The task is to find the biaxial strain in the (0001) plane at which the band gap of CdCl2 (R-3m) reaches 4.12 eV, within 0.01 eV. This is determined by calculations with r2SCAN+rVV10 in VASP. The crystal structures had been relaxed with PBE+D3(BJ) before these calculations. Runs are limited to -1.2, 0, +1.2 and +2.4 %.

The search starts at 0 %, with a result of 4.04 eV. The value lies below the target. To fix the direction, a further run at -1.2 % is made. It gives 4.12 eV. The deviation from the target is within the tolerance, which ends the search.